The density of Sc4AlN5 (R-3m) as a function of biaxial strain in the (0001) plane

For Sc4AlN5 (R-3m), we search for the biaxial strain in the (0001) plane that gives a density of 4.156 g/cm³ within 0.010 g/cm³. The runs use r2SCAN in VASP. Calculations are available only at -1, 0, +1 and +2 %.

We start at 0 %. This gives 4.248 g/cm³. The value so far is too high. Since stretching a crystal usually lowers its density, the next run uses +2 %. It gives 4.115 g/cm³. A linear estimate from the last two runs gives about +1.4 %. We run at +1 %, the closest setting, and obtain 4.180 g/cm³. Results for +1 % and +2 % enclose the target of 4.156 g/cm³. These settings are neighbours, and both miss the tolerance. The best result is 4.180 g/cm³, for +1 %. Interpolating linearly gives an estimate of about +1.4 %.